For GaAs (zinc blende), where does the bulk modulus hit 83 GPa, to within 1 GPa, as we vary the pressure? We find out with PBEsol in Quantum ESPRESSO. Keep in mind, though, that runs are possible at 0, 1.5, 3 and 6 GPa and nowhere in between.

Our opening run at 0 GPa yields 70 GPa. An extreme setting was tried first, and its value is too low. The search therefore moves to the remaining side, starting with 1.5 GPa, which yields 77 GPa.

Drawing a straight line through the last two points puts the target near 2.8 GPa, so we go to 3 GPa, the closest available setting, and get 83 GPa. That result is within the tolerance, and the search ends.